The question is which of 12 crystals that contain scandium has a formation energy of -0.5286 eV/atom, within 0.0400 eV/atom. We calculate the formation energy with rev-vdW-DF2 in VASP, one candidate at a time. Below are the values of mean nearest-neighbour distance for all candidates, as obtained in earlier calculations.

| candidate | structure | mean nearest-neighbour distance (Å) |
|---|---|---|
| Sc2Ge2Sb2Te3Se5 | Pm | 2.7393 |
| ScGaGe2S5 | P3m1 | 2.5533 |
| Sc2GeS | R-3m | 2.6674 |
| ScAuIN | R3m | 2.4933 |
| ScAuH2F2 | R3m | 1.9317 |
| ScGe3BiTe6 | R3m | 2.8872 |
| Sc2Ge2Te5 | R3m | 2.8425 |
| Sc2Ge3Te6 | R3m | 2.8382 |
| Sc3BiTe4Se2 | R3m | 2.8556 |
| ScNbTe2Se2 | P-6m2 | 2.7474 |
| Sc2TeSe2 | R-3m | 2.7005 |
| ScAlB2N4 | P3m1 | 1.7235 |

Among crystals that contain scandium, a larger mean nearest-neighbour distance has mostly gone together with a higher formation energy in earlier results. That trend helps decide which candidate to try next.

Our first calculation was for Sc2TeSe2. Its formation energy is -1.5114 eV/atom.

This falls short of the target. A candidate with a larger mean nearest-neighbour distance is needed, and ScGe3BiTe6, with a mean nearest-neighbour distance of 2.8872 Å, gives -0.3517 eV/atom.

A straight line through the last two results puts the target at a mean nearest-neighbour distance of about 2.8587 Å. Of the remaining candidates, Sc3BiTe4Se2 (2.8556 Å) comes nearest, and it gives -1.0771 eV/atom.

The search has ended without a match. Taken together, the results so far and the rule that guided the search place the wanted crystal at mean nearest-neighbour distance between 2.8556 Å and 2.8872 Å, but none of the untried candidates falls in that range. The nearest result came from ScGe3BiTe6, at -0.3517 eV/atom.